Calculations with r2SCAN in the unnamed plane-wave code are used to search 15 crystals of three elements. The target is a c-axis Drude plasma energy of 5.971 eV, with a tolerance of 0.200 eV. One candidate is calculated at a time. Each structure had first been relaxed with a different method, PBEsol.

The Fermi velocity of each candidate is known from earlier calculations. The values are listed below.

```
candidate,structure,mean Fermi velocity (×10⁵ m/s)
TaSiC2,R-3m,7.005
HfVN2,R3m,3.050
TaSiGe2,R-3m,6.393
Al2CuPt,P4/mmm,10.713
HfTiN2,R3m,5.109
TaSiB2,R-3m,6.017
Al2CuIr,P4/mmm,7.290
TiCu2Mo,P4mm,2.194
AlNiPt,I4mm,5.484
CoRuSi2,P4/mmm,4.058
TiNbRu2,P4/mmm,3.729
TiTaRu2,P4/mmm,3.580
CoNiSi2,P4/mmm,4.143
Hf2CO,R-3m,7.455
Hf2BC,R-3m,6.327
```

Earlier results suggest a rule that holds for crystals of three elements. Where the Fermi velocity is higher, the c-axis Drude plasma energy is mostly higher as well. We follow this rule in choosing candidates.

1. The search starts with TaSiB2, which gives 7.408 eV.
2. This is too high. The next candidate should have a lower Fermi velocity. We take CoRuSi2, with a Fermi velocity of 4.058 ×10⁵ m/s. It gives 3.264 eV.
3. A straight line through the two latest results suggests a Fermi velocity of about 5.338 ×10⁵ m/s. Since AlNiPt lies nearest, at 5.484 ×10⁵ m/s, it is calculated next. The value is 5.995 eV.

This crystal meets the requirement, and the search ends.